For LaAlO3 (cubic perovskite), the biaxial strain in the (111) plane was sought at which the density equalled 5.94 g/cm³ to within 0.02 g/cm³. The runs used PBE in GPAW 26.7.0. The set of settings at which runs could be made was restricted to 0, +1.5, +3 and +4.5 %.

At 0 %, the first run gave 6.37 g/cm³. The run left the value too high. As stretching a crystal usually lowers its density, the setting was moved to +3 %, and the result was 6.09 g/cm³. A straight line through the last two runs reached the target at about +4.6 %. The nearest setting available was +4.5 %, which gave 5.95 g/cm³. The result lay close enough to the target of 5.94 g/cm³, so the search stopped here.